Using SevenNet with SevenNet-0, I determine at which strain along [0001] under uniaxial stress the density of Zr5Ge3 (P6_3/mcm) is 6.898 g/cm³, to within 0.006 g/cm³. My calculations are restricted to the settings 0, +1, +2 and +3 %, so I cannot evaluate any value in between.

I begin with a run at 0 % and obtain 6.937 g/cm³. The result so far is too high. Since stretching a crystal usually lowers its density, I move to +2 %, which gives 6.879 g/cm³. Drawing a straight line through the last two runs puts the target at roughly +1.3 %. I take +1 %, the nearest available, and get 6.909 g/cm³. I stop here with no setting inside the tolerance. The results for the adjacent settings +1 % and +2 % lie on either side of 6.898 g/cm³. Of these, +1 % comes closer, at 6.909 g/cm³. Interpolating linearly between them, I would expect the target at about +1.4 %.